**Finding the pressure that gives AlGa2In3P6 (Pm) a chosen band gap**

Which pressure yields a band gap of 1.02 eV (within 0.01 eV) for AlGa2In3P6 (Pm)? We answer with PBEsol calculations in CP2K 2026.2. The calculations start from structures already relaxed with r2SCAN. The set of possible settings consists of 0, 1.5, 3 and 6 GPa and nothing in between.

At 6 GPa, the first calculation yields 1.21 eV.

We start at the end of the available settings, and the value comes out too high. The remaining settings all lie on one side, so we take 3 GPa next and find 1.20 eV.

The direction is right, the step too small. At 1.5 GPa, further on, we obtain 1.12 eV.

A linear estimate puts the target at about -0.4 GPa. The closest available setting is 0 GPa, which yields 1.02 eV.

The result meets the target 1.02 eV within the tolerance, and we stop here after four runs.